Matching a wanted density for Ga3In3Se4S2 (Cm) by adjusting the share of Ga replaced by Al

Question: at which share of Ga replaced by Al does the density of Ga3In3Se4S2 (Cm) reach 4.530 g/cm³, within 0.030 g/cm³? We answer it with calculations using SevenNet-l3i5+D3(BJ) in SevenNet 0.13.0. The available settings are 0, 33.3, 66.7 and 100 %. There are no runs at any other setting.

First run, at 0 %: 4.977 g/cm³. Too high at an extreme setting means the search can only move one way. The next run uses 66.7 % and returns 4.519 g/cm³. That meets the target of 4.530 g/cm³ within the tolerance, which ends the search.